Task: find the biaxial strain in the (0001) plane that brings the density of states near the Fermi level of NbVCN (P3m1) to 0.61 states/eV per atom (tolerance 0.01 states/eV per atom). Method: LDA, program: FLEUR. The geometries come from an earlier relaxation with r2SCAN. Runs can be carried out at -3, -1.5, 0, +1.5 and +3 % and at no other setting.

Starting at 0 % gives 0.51 states/eV per atom. The value is too low, and the direction is not yet known. A second run at −1.5 % gives 0.47 states/eV per atom. Fitting a straight line to the last two runs gives roughly +3.7 %. The closest setting is +3 %, where the value is 0.62 states/eV per atom. The tolerance is met, so no further run is needed.

The table below collects every run described so far, in the sequence in which they were performed.

| strain (%) | DOS within 0.2 eV of the Fermi level (states/eV per atom) |
|---|---|
| 0 | 0.51 |
| −1.5 | 0.47 |
| 3 | 0.62 |